Searching crystals of three elements for a target effective hole mass

The question is which of 13 crystals of three elements has an effective hole mass of 1.07 mₑ within 0.03 mₑ. To answer it, we calculate the effective hole mass with WC in PySCF 2.15.1, taking the candidates one by one. Before these calculations were made, the crystal structures had been relaxed with a different method, PBEsol.

The following table summarises the band gap for all candidates, as obtained in earlier calculations.

```json
[
  {"candidate": "Si4SnC5", "structure": "P3m1", "band gap (eV)": 0.8},
  {"candidate": "Rb4Br3Cl", "structure": "Im-3m", "band gap (eV)": 4.2},
  {"candidate": "Al2AsP", "structure": "R3m", "band gap (eV)": 1.3},
  {"candidate": "Cs2PtCl6", "structure": "Fm-3m", "band gap (eV)": 2.0},
  {"candidate": "In2TeS", "structure": "Pmn2_1", "band gap (eV)": 0.5},
  {"candidate": "K4Br3Cl", "structure": "Im-3m", "band gap (eV)": 4.2},
  {"candidate": "InBN2", "structure": "P-4m2", "band gap (eV)": 0.8},
  {"candidate": "GaAl3N4", "structure": "P-43m", "band gap (eV)": 3.3},
  {"candidate": "InBN2", "structure": "P3m1", "band gap (eV)": 0.8},
  {"candidate": "SiSn3C4", "structure": "P-43m", "band gap (eV)": 1.7},
  {"candidate": "HfPtGe", "structure": "half-Heusler", "band gap (eV)": 1.3},
  {"candidate": "Zn2SeS", "structure": "P3m1", "band gap (eV)": 1.3},
  {"candidate": "VCoSi", "structure": "half-Heusler", "band gap (eV)": 0.5}
]
```

Our choice is guided by earlier results for crystals of three elements, in which a larger band gap mostly went along with a larger effective hole mass.

Our first choice is GaAl3N4, for which we obtain 0.95 mₑ.

As the last result is too low, we pick Rb4Br3Cl, whose band gap of 4.2 eV is larger, and find 1.07 mₑ.

The result lies close enough to the target of 1.07 mₑ, and this crystal is therefore the one sought.